Here the biaxial strain in the (0001) plane is varied until the volume per atom of AlInSbP (R3m) comes to 27.7 Å³, allowing 0.1 Å³ either way. Each run is a SevenNet-l3i5 calculation in SevenNet 0.13.0. Of all the settings one might want, only -2, -1, 0, +1 and +2 % can actually be computed.

Starting at −1 %, the calculation gives 28.1 Å³. So far the result is too high, and because stretching a crystal usually gives it more volume, the search moves to −2 %. That run gives 27.7 Å³. That counts as a match for the target, and the search is finished after two runs.